Matching a wanted minimum direct gap across crystals that contain potassium

Using VASP 6.6.1 with r2SCAN+D3(BJ), the workflow calculates the minimum direct gap of 9 crystals that contain potassium one by one until it finds a value of 4.819 eV, within 0.090 eV. For each candidate, the formation energy is known from previous calculations. The values are as follows.

```
candidate	structure	formation energy (eV/atom)
KSrIn3P4	P-43m	-0.196
K2SrH2Br2	P4/mmm	-1.357
K2ZnSiH8	P3m1	-0.063
K2Hg3Ge2S8	C2	-0.706
K2Hg3Si2S8	C2	-0.854
KAg2PS4	I-42m	-0.654
K2Hg3Sn2S8	C2	-0.707
K2CdBr2F2	P4/mmm	-2.278
K2CdCl2F2	P4/mmm	-2.351
```

Among crystals that contain potassium, earlier results show that those with a higher formation energy mostly have a smaller minimum direct gap. This guides the choice of the next candidate.

The search starts with KSrIn3P4, and the calculation gives 0.665 eV.

With the last result too low, K2CdCl2F2 is chosen next for its lower formation energy of −2.351 eV/atom. Its calculation gives 4.788 eV.

K2CdCl2F2 meets the target of 4.819 eV with 4.788 eV, after two runs.